Target minimum optical phonon frequency for ZrHf (WC type): search over biaxial strain in the (0001) plane

For ZrHf (WC type), the biaxial strain in the (0001) plane is varied until the minimum optical phonon frequency comes to 77.3 cm⁻¹ within 0.4 cm⁻¹. Runs use GPAW with PBEsol. Calculations can be run at -1, 0, +1 and +2 % and at no other settings.

The first run, at +2 %, gives 85.7 cm⁻¹. The value from the first run, made at an end of the range, is too high. The settings left all lie on one side. The next run uses 0 % and yields 80.7 cm⁻¹. From a straight line through the last two results, the target lies near −1.4 %. At −1 %, the closest available setting, the result is 77.3 cm⁻¹. With this result inside the tolerance, the search for 77.3 cm⁻¹ is complete.